At what pressure is the density of AlGaInN3 (P3m1) equal to 5.604 g/cm³, within 0.010 g/cm³? PBE calculations in VASP give the answer. The search is limited to 0, 1.5, 3 and 6 GPa, as runs at other settings are not possible.

At 0 GPa the result is 5.500 g/cm³.

3 GPa comes next, because pressure raises the density and the value so far is too low. It gives 5.604 g/cm³. This is within the tolerance of the target, so the search ends.